Search among 8 crystals of three elements for a density of 7.376 g/cm³ within 0.200 g/cm³, calculating one candidate at a time with rev-vdW-DF2 in VASP. The candidates, with mean atomic mass as already known:

| candidate | structure | mean atomic mass (u) |
|---|---|---|
| Mg2SO4 | P2/c | 20.67 |
| CrPb2N2 | I4/mmm | 98.88 |
| GeSnS2 | Cmc2_1 | 63.86 |
| GePbC2 | R3m | 75.96 |
| MgSnS2 | P-6m2 | 51.78 |
| Cd6SeS5 | P-4m2 | 76.14 |
| ZnSn5O6 | P4mm | 62.91 |
| B4AsN3 | P-6m2 | 20.02 |

For crystals of three elements, earlier results link a higher mean atomic mass mostly to a higher density, which guides the next choice.

The first candidate, MgSnS2, gives 2.938 g/cm³. The value lies below the target, and a candidate with a higher mean atomic mass is taken: CrPb2N2 (98.88 u), which gives 8.446 g/cm³. The result is too high, so Cd6SeS5 follows, its mean atomic mass lower at 76.14 u. Result 4.845 g/cm³. For the wanted crystal, the search rule and the results so far give a mean atomic mass between 76.14 u and 98.88 u. All untried candidates lie outside this range, so the search ends without a match. CrPb2N2 came closest, at 8.446 g/cm³.